To find, among 10 crystals of three elements, the one with a minimum direct gap of 1.20 eV, within 0.10 eV, I calculated the candidates one by one using rev-vdW-DF2 in CP2K. I should add that the structures used here had already been relaxed with r2SCAN+D3(BJ).

Below is a table of the candidates with their mean atomic mass, known in advance.

\begin{tabular}{lr}
\hline
candidate & mean atomic mass (u) \\
\hline
Hf2Se3S (P3m1) & 104 \\
Ga8Te3Se5 (P3m1) & 83 \\
AlB7N8 (Fmm2) & 13 \\
HfSn3S8 (P-3m1) & 66 \\
MoTeSe (P6\_3mc) & 101 \\
Mo2TeS3 (Cm) & 69 \\
NbCl3O (P4\_2/mnm) & 43 \\
W2Se3S (C2/m) & 106 \\
Si2H2O3 (R-3) & 15 \\
TiGeTe6 (C2/m) & 111 \\
\hline
\end{tabular}

The choice was guided by earlier results for crystals of three elements, where those with a higher mean atomic mass mostly have a smaller minimum direct gap.

1. To begin with I took TiGeTe6, which gave 0.39 eV.
2. Since the result was below the target, I moved to MoTeSe, with a lower mean atomic mass of 101 u, and got 1.23 eV.

This is therefore the crystal the search was meant to find, reached after two runs.